**Finding a target band gap among crystals that contain scandium**

The question was which of 8 crystals that contain scandium comes to a band gap of 2.592 eV, within 0.080 eV. I calculated the band gap one candidate at a time with WC in GPAW. Before these calculations, the structures were relaxed with PBEsol. The mean atomic mass, which did not need calculating, is given for each candidate in the table below.

\begin{tabular}{lr}
\hline
candidate & mean atomic mass (u) \\
\hline
ScRuBi2O6 (R3) & 66 \\
ScAl2GaN4 (Pm) & 28 \\
ScTaO4 (Cmmm) & 48 \\
ScPO4 (I4\_1/amd) & 23 \\
ScNbPb2O6 (Amm2) & 65 \\
LaScAlBiO6 (I-4) & 52 \\
LaYScAlO6 (I-4) & 40 \\
Y2ScAlO6 (R-3) & 35 \\
\hline
\end{tabular}

Earlier results for crystals that contain scandium show that those with a higher mean atomic mass mostly have a smaller band gap, and I used this to guide the choice.

I started with LaScAlBiO6, whose band gap came out at 2.313 eV. Since the result was below the target, I moved to ScTaO4, with a lower mean atomic mass of 48 u, and got 2.549 eV. This is therefore the crystal the search was meant to find, reached after two runs.